Using VASP 6.6.1 with PBEsol, a series of runs is made to locate the strain along [100] under uniaxial stress at which the volume per atom of Ta2NbVC4 (Pmm2) matches 10.51 Å³ to within 0.01 Å³. It should be borne in mind that the workflow permits runs at -2.25, -1.5, -0.75 and 0 % alone.

A first calculation at −0.75 % returns 10.47 Å³. The value so far is too low. Since stretching a crystal usually gives it more volume, the next setting lies on the side this indicates, and 0 % gives 10.51 Å³. The result is within tolerance, which concludes the search.